This entry searches 17 crystals that contain aluminium for a maximum zone-centre phonon frequency without LO shift of 433.88 cm⁻¹. A deviation of 20.00 cm⁻¹ is accepted. Each candidate is calculated in turn with PET-MAD-S 1.6 in UPET.

The following table shows the mean nearest-neighbour distance for each candidate. The values come from earlier calculations.

```
candidate	mean nearest-neighbour distance (Å)
TiAl (P4/mmm)	2.81
Al2GaAs3 (Imm2)	2.46
AlAuPt2F12 (P-1)	1.89
Sc3AlInN5 (I4mm)	2.13
Al7Pb (R-3m)	2.82
LiAlS2 (P3m1)	2.23
Al2Ga5N7 (R-3m)	2.08
LiAl2Cu (P-3m1)	2.47
AlGaTlSb3 (P3m1)	2.70
AlAs (zinc blende)	2.46
CaAlInTe2S2 (C2)	2.46
NbAl3Cu3Mo (Pm)	2.62
Al3Ga3P2N4 (Cm)	1.99
VZn2Al (P4/mmm)	2.65
AlW6SiC4 (P-6m2)	2.23
Al2Ga2InN5 (Imm2)	1.95
AlGa2In3N6 (Cm)	1.99
```

For crystals that contain aluminium, the mean nearest-neighbour distance and the maximum zone-centre phonon frequency without LO shift tend to move in opposite directions. A larger mean nearest-neighbour distance usually means a lower maximum zone-centre phonon frequency without LO shift. The search uses this pattern. Candidate one is Al7Pb. The calculated value is 359.19 cm⁻¹. The result falls short. Next comes AlGaTlSb3, with a smaller mean nearest-neighbour distance of 2.70 Å. The calculation gives 314.54 cm⁻¹. The calculation for AlGaTlSb3 did not bring the target closer. Clearly the mean nearest-neighbour distance does not decide alone. The search continues. A result that is too low calls for a smaller mean nearest-neighbour distance. The candidate LiAl2Cu has 2.47 Å. It yields 433.59 cm⁻¹. This is the crystal sought. The search stops after three runs.